Below, the biaxial strain in the (001) plane is varied for ZnSe (zinc blende) until its longitudinal speed of sound lies within 0.007 km/s of 4.439 km/s. The calculations were done in Quantum ESPRESSO with PBEsol. Calculations are available only at the following settings: -2, -1, 0, +1 and +2 %.

At 0 %, the first run gives 4.404 km/s. That is too low, and one run alone does not show which way to go, so a second run is made at +2 %. It gives 4.329 km/s.

From a linear estimate based on the last two runs, the target should lie at about -0.9 %. Running at -1 %, the closest available setting, gives 4.435 km/s. This is within the tolerance, so the search stops here.

The runs described so far are summarised below, in the order in which they were made.

| strain (%) | longitudinal speed of sound (km/s) |
|---|---|
| 0 | 4.404 |
| 2 | 4.329 |
| -1 | 4.435 |